At which pressure does the Fermi velocity of PtIr (C2/m) reach 3.89 ×10⁵ m/s, within 0.01 ×10⁵ m/s? You answer this with PBE calculations in CP2K. Only the settings 0, 2, 4, 6 and 8 GPa are available for runs.

The first run, at 2 GPa, gives 3.93 ×10⁵ m/s. That is too high, and one run does not show which way to go, so the second run uses 6 GPa. It gives 4.00 ×10⁵ m/s. Drawing a straight line through the last two results puts the target near −0.3 GPa. The run at 0 GPa, the nearest setting, gives 3.89 ×10⁵ m/s. With this result the search is complete.